**Adjustment of strain along [001] under uniaxial stress to set the volume per atom of Hf3NbC2N2 (Cm)**

The aim was to find the strain along [001] under uniaxial stress at which the volume per atom of Hf3NbC2N2 (Cm) reached 11.66 Å³, within 0.01 Å³. This was answered with PBE calculations in VASP 6.6.1. No runs were possible between or beyond the listed settings, which were -4.5, -3, -1.5 and 0 %.

A first run at 0 % gave 11.85 Å³. Because stretching a crystal usually gives it more volume and the value so far was too high, the setting -3 % was tried next. It gave 11.66 Å³. With this the target was reached within the tolerance. The search took two runs in total.